# Tuning the in-plane stress of TiTa2NbC4 (R3m) through the biaxial strain in the (0001) plane

The question here is which biaxial strain in the (0001) plane brings the in-plane stress of TiTa2NbC4 (R3m) to −6.54 GPa within 1.00 GPa. It is answered with PBEsol calculations in VASP. At settings other than -2, -1, +1 and +2 %, no runs could be done.

At +1 %, the first calculation gives 6.19 GPa. Up to this point the value was too high. It is known that more stretching needs more tensile stress, so the search moved to −2 % and obtained −13.53 GPa.

A linear estimate based on the last two runs points to about −0.9 %. We therefore run at −1 %, the closest available setting, and obtain −6.54 GPa. The difference from the target is within the tolerance, and the search was complete after three runs.